Finding the biaxial strain in the (001) plane that gives SiGeSn2 (Pmm2) a chosen strain normal to the plane

The strain normal to the plane of SiGeSn2 (Pmm2) is to be brought to 1.5 %, within 0.2 %, by a suitable choice of biaxial strain in the (001) plane. The calculations use LDA in the unnamed code. For this question the available settings are -2, -1, +1 and +2 %. No other values can be computed.

The first run, at +2 %, gives −1.9 %.
It is known that a crystal that is stretched in a plane usually gets thinner across it. As the value obtained so far is too low, the search moves to −1 %, and the result there is 0.9 %.
Drawing a straight line through the two latest points puts the target at roughly −1.6 %. At −2 %, the nearest available setting, the result is 1.8 %.
The search ends without a match. The target, 1.5 %, lies between the results of the neighbouring settings −2 % and −1 %, and both miss it by more than the tolerance. The nearest is −2 % at 1.8 %, and linear interpolation places the target near −1.7 %.